# GaAs (wurtzite): setting the electron affinity by means of the thickness of a film with (10-10) faces

The question is at which thickness of a film with (10-10) faces the electron affinity of GaAs (wurtzite) reaches 4.00 eV, within 0.02 eV. Calculations with PBE in VASP provide the answer. The crystal structures used in these calculations had previously been relaxed with PBEsol. Calculations are available only at 3.5, 6.9, 10.4 and 13.8 Å, so the search is confined to these settings.

At 6.9 Å, the initial run yields 3.85 eV. To learn how the value responds, a second run at 3.5 Å follows the first, too low, result. It gives 3.52 eV.

The previous step went the wrong way, so the setting was moved in the opposite direction, to 10.4 Å, where the value is 3.89 eV. The last step went in the right direction but not far enough, so the next calculation is made further on, at 13.8 Å. It gives 4.01 eV. This is close enough to the target of 4.00 eV, and the search ended after four runs.